# Matching the volume per atom of SiGe3 (P-6m2) to a target value through the strain along [0001] under uniaxial stress

The aim is a volume per atom of 21.88 Å³ for SiGe3 (P-6m2), within 0.03 Å³. The strain along [0001] under uniaxial stress required is searched for with r2SCAN in VASP. No settings other than -2, -1, 0, +1 and +2 % were considered in the runs.

A first run at 0 % gives 22.04 Å³.

So far the value is too high. -1 % is tried next, since stretching a crystal usually gives it more volume. It gives 21.87 Å³.

The target is thus met within the tolerance after two runs.

For exactly 21.88 Å³, interpolation between the runs suggests a setting of about -0.94 %.